At which pressure does the minimum direct gap of H8C14N (C2/c) reach 1.425 eV, within 0.007 eV? We answer this with rVV10 calculations in the unnamed plane-wave code. The calculations cover only the settings 0, 1.5, 3, 4.5 and 6 GPa.

At 6 GPa, the starting point, the calculation yields 1.372 eV. With the first run at the outermost setting and its value too low, all remaining settings lie on a single side. The calculation therefore continues with 3 GPa, which yields 1.428 eV. This meets the target 1.425 eV within the tolerance and ends the search after two runs.